## Finding the biaxial strain in the (0001) plane at which Ca5As3H (P6_3/mcm) attains a chosen band gap

At what biaxial strain in the (0001) plane does Ca5As3H (P6_3/mcm) reach a band gap of 0.373 eV, within 0.004 eV? I addressed this with a series of PBE calculations in FLEUR. All calculations start from structures that I relaxed previously with PBEsol. Calculations can be carried out only at the following settings: -2, -1, 0, +1 and +2 %.

My first run used -1 % and gave a value of 0.430 eV.
With the result above the target and no direction yet known, I tried +1 % next, which gave 0.388 eV.
A straight line through the last two runs reaches the target at about +1.7 %. The nearest available setting is +2 %, which gave 0.370 eV.
This is close enough to 0.373 eV to fall within the tolerance, so no further runs were needed.